The target is a density of 7.24 g/cm³, within 0.30 g/cm³, among 15 crystals that contain tungsten. Calculations with PBEsol in the unnamed plane-wave code were done for one candidate at a time.

The mean atomic mass of each candidate is already known and is listed in the table below.

```
candidate     structure  mean atomic mass (u)
W3N4              Pm-3m                    87
WS2        2H-MoS2 type                    83
AlWB               Cmcm                    74
WO3              P4/nmm                    58
Al4W                 Cm                    58
WF2              rutile                    74
WTe2              Fm-3m                   146
WGe2             I4/mmm                   110
WTe3          ReO3 type                   142
SrEuMgWO6         F-43m                    54
CoW3             P4/mmm                   153
WGe2               Pnma                   110
WGe           rock salt                   128
WS3           ReO3 type                    70
WSe3          ReO3 type                   105
```

For crystals that contain tungsten, earlier results suggest that a higher mean atomic mass usually goes with a higher density. This trend helped to decide which candidate to try next.

For the first candidate, W3N4, the density is 13.82 g/cm³. Since the result is too high, I moved to SrEuMgWO6, whose mean atomic mass is lower at 54 u, and this gives 7.36 g/cm³. As this falls within the tolerance, this crystal is the one sought, and no further crystals were examined.